### Searching crystals of two elements for a wanted volume per atom

I want to find which of 9 crystals of two elements has a volume per atom of 8.7 Å³, within 0.7 Å³. I calculate the volume per atom for one candidate at a time with PBE in VASP. Known beforehand for all candidates: the mean atomic mass, as follows.

```
candidate    structure  mean atomic mass (u)
RbV2       cubic Laves                    62
TiSn         rock salt                    83
Si3Sn2        P6_3/mmc                    64
HfO3            I4/mmm                    57
TaBr         rock salt                   130
NaH4              Cmmm                     5
AuB3               R32                    57
CsBi3       Cu3Au type                   190
RbOs             Fd-3m                   138
```

Among crystals of two elements, a higher mean atomic mass has mostly gone with a larger volume per atom in earlier results, so I let that guide the choice. First run: TiSn, with a volume per atom of 22.0 Å³. Too high. I moved to NaH4, whose mean atomic mass is lower (5 u), and got 9.3 Å³. This is within tolerance, so the search ends here after two runs.